Which of 10 crystals of space group P-6 has a minimum optical phonon frequency of 30.18 cm⁻¹, within 3.00 cm⁻¹? To answer this, the minimum optical phonon frequency is calculated for one candidate at a time with PET-OMat-S in UPET 0.3.1.

The table below gives the bulk modulus of each candidate, taken from earlier calculations.

```
candidate    bulk modulus (GPa)
Mn6AlBSb                 104.63
Mn3Pd3AsP2                94.85
TaVCN                    277.87
Nb3Co3Si2Ge              193.62
TiTa2N3                  261.33
Ti6SiSnB                 131.22
Hf6SiSnB                 127.06
Zr6SiSnB                 116.69
CdW6PbSe6                 42.97
Ti6AlBSb                 120.92
```

The choice is guided by earlier results for crystals of space group P-6: within that group, those with a higher bulk modulus mostly show a higher minimum optical phonon frequency.

The first calculation, for Mn3Pd3AsP2, yields 53.77 cm⁻¹. The value is too high. A crystal with a lower bulk modulus is taken next, CdW6PbSe6 (42.97 GPa), and gives 32.14 cm⁻¹. The crystal sought has therefore been found, after two runs.